Selecting a crystal by its mean nearest-neighbour distance from among crystals of space group R-3m

Calculations with PBEsol in the unnamed code are used to identify which of 12 crystals of space group R-3m has a mean nearest-neighbour distance of 2.9419 Å, to within 0.0400 Å. They are done one candidate at a time.

For all candidates, the mean atomic mass is known in advance:

```
candidate,mean atomic mass (u)
Ni2Cu3,61.60
LuCuO2,67.63
Bi4Se3,153.26
ZrAlC2,35.56
Mg2GaIn3O8,42.20
La2C,96.61
ZrMoGe2,83.11
GeSn4Te5,118.55
Hf8C5,114.46
InCu3O2,56.24
NiAuO2,71.92
Ge4TeS3,64.29
```

The choice is guided by earlier results for crystals of space group R-3m, which show that those with a higher mean atomic mass mostly have a larger mean nearest-neighbour distance.

The search opens with LuCuO2. Its mean nearest-neighbour distance is 1.9102 Å. The result falls short of the target. The next candidate therefore has a higher mean atomic mass: Bi4Se3 (153.26 u), which gives 2.9509 Å. With this value the target of 2.9419 Å is met within the tolerance, and this crystal is taken as the one sought.